### Finding the biaxial strain in the (100) plane that gives Th3Si2 (P4/mbm) a chosen density

For Th3Si2 (P4/mbm), the question is which biaxial strain in the (100) plane gives a density of 9.864 g/cm³ within 0.020 g/cm³. It is answered with SevenNet-l3i5 calculations, run in SevenNet 0.13.0. The choice is limited to -2, -1, 0, +1 and +2 %, since these are the only settings at which runs can be made.

The search starts at 0 %, with a result of 9.749 g/cm³.

Here the value is too low, and stretching a crystal usually lowers its density. This points to -1 % as the next setting, which yields 9.853 g/cm³. This is close enough to the target to fall within the tolerance, and the search finishes with two runs.